Using PBE+D3(BJ) in GPAW, we search for the strain along [1-100] under uniaxial stress that gives Ga3InSe2S2 (P3m1) a uniaxial stress of -2.41 GPa, within a tolerance of 0.20 GPa. In this set of calculations, runs are possible at -3, -1.5, +1.5 and +3 % and nowhere in between.

Our first calculation is at -1.5 %, and it gives -1.25 GPa. We are too high at the moment. Recall that more stretching needs more tensile stress. Following that, we try -3 % next, which gives -2.53 GPa. This lands close enough to -2.41 GPa, and we stop. For exactly -2.41 GPa, interpolation between the runs gives about -2.86 %.